**Which biaxial strain in the (010) plane brings Co4Ni2Ru (Cm) to the target strain normal to the plane?**

Using PET-OMat-S in UPET, we look for the biaxial strain in the (010) plane at which Co4Ni2Ru (Cm) has a strain normal to the plane of 0.733 %, give or take 0.090 %. The settings we can compute are limited to -1.6, -0.8, +0.8 and +1.6 %.

We start at -1.6 %, which gives 0.942 %.

So far the result is too high. We know that a crystal that is stretched in a plane usually gets thinner across it, and that points the search toward -0.8 %. The run with -0.8 % gave 0.492 %.

No available setting meets the target. The neighbouring settings -1.6 % and -0.8 % bracket 0.733 %, yet both miss the tolerance. Of the two, -1.6 % comes closest at 0.942 %, and linear interpolation puts the target at about -1.23 %.